### The volume per atom of InP (zinc blende) as a function of share of In replaced by Ga

The question here is which share of In replaced by Ga gives InP (zinc blende) a volume per atom of 21.5 Å³, within 0.3 Å³, and we settled it with MACE-MPA-0 calculations in MACE. The available runs are restricted to 0, 25, 50, 75 and 100 %, and intermediate settings were not computed.

The search began at 50 %, where the value is 23.8 Å³. The value is above the target, but a single run gives no direction, so we tried 0 % next and obtained 26.7 Å³. From a straight line through the two latest points, the target should lie at about 90 %. The closest setting, 100 %, gives 20.9 Å³. Between 50 % and 100 % the value passes the target, so 75 % is chosen next. The result is 22.4 Å³. Between the neighbouring settings 75 % and 100 % the result crosses the target of 21.5 Å³, but neither lies within the tolerance, so no available setting fits. Of the two, 100 % comes closest with 20.9 Å³, and a linear estimate puts the target at about 90 %.